The task is to find, among 13 crystals that contain germanium, a crystal whose Young's modulus is 343.9 GPa within 9.0 GPa. Calculations with LDA in the unnamed code treat one candidate after another. The table lists the mean nearest-neighbour distance of every candidate, taken from earlier calculations.

```
candidate      structure  mean nearest-neighbour distance (Å)
Mg2Ge       antifluorite                               2.7220
WSiGe               Cmmm                               2.6113
Si7Ge7SnC            R3m                               2.2502
NbAlSiGeO8         I-4m2                               1.7211
Ti2Pt2SiGe         P-4m2                               2.5199
WSiGe2O8            Cmm2                               1.8337
Si7Ge8Sn           F-43m                               2.3926
GeTe                 R3m                               2.8146
LuNbSiGeO8         I-4m2                               1.7473
Si4Ge3C            P-43m                               2.1270
Si3GeSnC3           P3m1                               1.9443
Si7Ge3                Cm                               2.3482
ZrGe3O8             Cmmm                               1.9004
```

For crystals that contain germanium, previous calculations show a trend: as the mean nearest-neighbour distance rises, the Young's modulus mostly falls. A larger mean nearest-neighbour distance therefore suggests a lower Young's modulus.

1. The first candidate is Mg2Ge, with a Young's modulus of 110.1 GPa.
2. To raise the result, we choose WSiGe2O8, whose mean nearest-neighbour distance of 1.8337 Å is smaller. The calculation gives 345.3 GPa.

Its value matches the target of 343.9 GPa within the tolerance, so this is the crystal the search looked for.